### Identification of a crystal with a target volume per atom among crystals that contain lutetium

Which of the 11 crystals that contain lutetium has a volume per atom of 10.268 Å³? A result within 0.600 Å³ is accepted, and the volume per atom is obtained for each candidate separately from r2SCAN calculations in VASP. The mean atomic mass of each candidate is already known and is listed below.

```
candidate	mean atomic mass (u)
LuPb2SbO6 (P4/mmm)	80.71
LuScAlInO6 (R3)	45.77
LuRh3B2 (P6/mmm)	84.22
LuYAl4C4 (P4/m)	41.98
LuNiBi (half-Heusler)	147.55
La2LuAl3O9 (P-3m1)	45.18
LuTe (WC type)	151.28
PrLuSn6 (P4/mmm)	128.52
La3LuO6 (Pm)	68.77
Lu2Si2O7 (C2/m)	47.10
LuAl3 (Cu3Au type)	63.98
```

Earlier results for crystals that contain lutetium show that those with a higher mean atomic mass mostly have a larger volume per atom. This is used to guide the choice of the next candidate.

The search is begun with PrLuSn6, for which 25.953 Å³ is obtained. As the result is too high, La2LuAl3O9 is taken next, its mean atomic mass of 45.18 u being lower. The calculation gives 10.491 Å³. The search is concluded here, as this crystal gives the required value.